Adjusting the biaxial strain in the (0001) plane to reach a target band gap in Zn6Te2SeS3 (P3m1)

I looked for the biaxial strain in the (0001) plane at which Zn6Te2SeS3 (P3m1) has a band gap of 0.361 eV, allowing 0.008 eV either way, using PBEsol in VASP 6.6.1. As it stands, we can compute results at -1.6, -0.8, 0, +0.8 and +1.6 % and at no other settings.

A first run at -1.6 % gave a value of 0.227 eV.
0 % was tried next, because the first run, made at the end of the range of settings, gave a value that was too low and left candidates on one side only. It gave 0.322 eV.
On a straight line through the two latest runs, the target falls at about +0.66 %. The run at +0.8 %, the closest available, gave 0.358 eV.
As this is within the tolerance, no further runs were needed. The search took three runs in total.